## Matching a wanted band gap within crystals that contain chlorine

We search 11 crystals that contain chlorine for a band gap of 4.7 eV, allowing 0.2 eV. The band gap of each candidate is computed separately with HSE06@PBE in GPAW. All crystals entered the calculations in structures previously relaxed with PBE+D3(BJ).

The known mean atomic mass of all candidates is listed in the following table.

```
candidate   structure  mean atomic mass (u)
AuCl         P4_2/ncm                 116.2
YCl3             C2/m                  48.8
GaCl3            C2/m                  44.0
Zr2Br7Cl           P1                  77.7
As4P3Cl3           Pc                  49.9
ZrHfCl8           P-1                  55.3
ZrHfBr2Cl6         P1                  64.2
MgCl2            Cmcm                  31.7
As2SeSCl2      P2_1/m                  55.3
GaTeCl           Pnnm                  77.6
BeCl2       CdI2 type                  26.6
```

In earlier results for crystals that contain chlorine, the mean atomic mass and the band gap mostly moved in opposite directions, with a higher mean atomic mass matching a smaller band gap. This informs which candidate comes next.

1. The first candidate is BeCl2, and its band gap comes out as 7.2 eV.
2. The result exceeds the target. We move to a higher mean atomic mass and take ZrHfBr2Cl6 (64.2 u), which yields 4.7 eV.

With this, the crystal that was looked for is found.